**Search among films that contain gallium for a given electron affinity**

The task is to find, among 12 films that contain gallium, one with an electron affinity of 3.18 eV within 0.06 eV. Candidates are calculated one by one with PBE0@PBE in GPAW. Structural relaxation preceded these calculations and used PBE.

Earlier calculations give the band gap of each candidate:

```
candidate	crystal structure	film	band gap (eV)
Ga3AlAs4(11-20)	P3m1	8.1 Å	2.68
Al4GaAs2P3(100)	Imm2	5.9 Å	1.69
Al2GaSb3(11-20)	P3m1	4.4 Å	2.56
AlGa4As5(010)	Cm	4.1 Å	2.97
AlGa2InP4(010)	Cm	9.9 Å	2.41
Ga5AsP4(010)	Cm	3.9 Å	3.25
Na2LiGaAs2(110)	Cmce	9.2 Å	1.97
GaIn2N3(100)	Cmc2_1	5.2 Å	1.80
NaGaSe2(101)	I4/mcm	4.9 Å	3.44
Ga2AsP(11-20)	R3m	8.0 Å	2.49
GaP(10-10)	wurtzite	10.1 Å	2.86
GaInAsP(11-20)	P3m1	4.1 Å	3.27
```

Among films that contain gallium, a larger band gap has mostly gone with a smaller electron affinity in earlier results, and the search uses this as a guide. Starting with Ga5AsP4(010), the result is 3.06 eV. Too low, so the search moves to a smaller band gap. The choice is AlGa4As5(010), with 2.97 eV, which gives 3.10 eV. A straight line through the two latest results gives about 2.41 eV for the band gap. The nearest candidate left, AlGa2InP4(010) at 2.41 eV, gives 3.77 eV. A linear estimate from the last two results points to a band gap of about 2.90 eV. The closest remaining candidate is GaP(10-10), at 2.86 eV, which gives 3.19 eV. This crystal meets the target of 3.18 eV within the tolerance and is the one that was looked for.